Finding the biaxial strain in the (11-20) plane that gives Al5GaN6 (P31m) a chosen minimum direct gap

Calculations with PBEsol+D3, run in SIESTA, can tell us at which biaxial strain in the (11-20) plane the minimum direct gap of Al5GaN6 (P31m) comes to 3.41 eV, within a tolerance of 0.02 eV. These calculations start from structures that had already been relaxed, using PBE rather than the method applied here. Only the following settings can be computed: -2, -1, 0, +1 and +2 %.

At -2 %, the starting point, the result is 3.83 eV. The first run already used a setting at one end of the available range, and its result came out too high. That leaves only settings on one side to try, so the next run uses -1 %. It gives 3.77 eV. The last step went the right way but not far enough, so the next run is at 0 %, further on. It gives 3.69 eV. That was a move in the right direction, though it fell short. Going further, to +1 %, gives 3.60 eV. If the result changed in a straight line, the target would lie at about +3.1 %. The run at +2 %, the nearest available setting, gives 3.41 eV. This is close enough to the target of 3.41 eV, so the search stops after five runs.